Finding the right formation energy among crystals of four elements

Among 15 crystals of four elements, one was sought with a formation energy of −1.6879 eV/atom, within 0.1000 eV/atom. The r2SCAN calculations, run in the unnamed code, took one candidate at a time.

Earlier calculations had already given the mean nearest-neighbour distance of each candidate, as listed below.

| candidate | mean nearest-neighbour distance (Å) |
|---|---|
| Sn6Te3SeS2 (Pmmm) | 3.06 |
| Ga6Sb3As2P (Cm) | 2.48 |
| K2TaNbO6 (R3m) | 2.09 |
| SrCa5V4O14 (Amm2) | 2.03 |
| In6Bi2Sb3P (Cm) | 2.76 |
| Na3LiC2O6 (P-6m2) | 1.67 |
| Co2Ni2RuSi10 (R3m) | 2.30 |
| HfTiNbN3 (P3m1) | 2.18 |
| Ge6Te3SeS2 (Pmmm) | 2.86 |
| AlGaInSb3 (Cm) | 2.69 |
| Ba2ScSnO6 (Fm-3m) | 2.24 |
| Ba2ScZrO6 (Fm-3m) | 2.27 |
| K2TaNbO6 (Cm) | 2.09 |
| Th2Pb2IBr11 (P1) | 2.89 |
| SrSc2ZrO6 (P4/mmm) | 2.13 |

Earlier results for crystals of four elements showed that those with a larger mean nearest-neighbour distance mostly had a higher formation energy, and this guided the choice.

First came Ge6Te3SeS2, and its formation energy turned out to be 0.0057 eV/atom. Too high, and the search moved to a smaller mean nearest-neighbour distance, choosing Co2Ni2RuSi10 (2.30 Å), which gave −0.3814 eV/atom. The value was too high, pointing to a smaller mean nearest-neighbour distance. The next candidate, K2TaNbO6 (R3m) with 2.09 Å, gave −2.8493 eV/atom. The last two points, on a straight line, placed the target at a mean nearest-neighbour distance of about 2.19 Å. Among those left, HfTiNbN3 with 2.18 Å came closest. Its result was −1.6472 eV/atom. This was the crystal in question, since its value lay within the tolerance of the target.